Target: a maximum zone-centre phonon frequency without LO shift of 212.12 cm⁻¹ (within 30.00 cm⁻¹) among 11 crystals of space group P6_3mc. Candidates are calculated one at a time with PBEsol using VASP.

Known bulk modulus of the candidates, from earlier calculations:

| candidate | bulk modulus (GPa) |
|---|---|
| WSiC2 | 232 |
| NaHgP | 33 |
| ZnHgS2 | 67 |
| Si2GeC3 | 210 |
| HgS | 60 |
| TaAlC2 | 165 |
| CaAlPO | 81 |
| Sc2SeSO | 96 |
| SiSnC2 | 170 |
| MgHgTe2 | 39 |
| NaSnAs | 29 |

The candidates are crystals of space group P6_3mc. Earlier results for crystals of space group P6_3mc indicate that a higher bulk modulus mostly comes with a higher maximum zone-centre phonon frequency without LO shift, and this guides which candidate is tried.

A first calculation for ZnHgS2 yields 329.80 cm⁻¹. The next candidate, MgHgTe2, has a lower bulk modulus of 39 GPa and gives 261.83 cm⁻¹. This is too high, so a crystal with a lower bulk modulus is next: NaSnAs, with 29 GPa. It gives 221.24 cm⁻¹. The value lies within the tolerance, so this crystal is the answer to the search.